We want to find the pressure at which Cu6SeS5 (P3m1) has a density of 4.89 g/cm³, to within 0.01 g/cm³. The calculations are done with PET-OMat-S in UPET 0.3.1. In this protocol, the allowed settings are fixed to 0, 1.5, 3 and 4.5 GPa. Intermediate settings cannot be run.

The first run, at 1.5 GPa, gives 4.98 g/cm³. Known from physics: pressure raises the density. With the current value too high, the search moves to 0 GPa and obtains 4.89 g/cm³. With this, the target of 4.89 g/cm³ is met within the tolerance, and the search stops.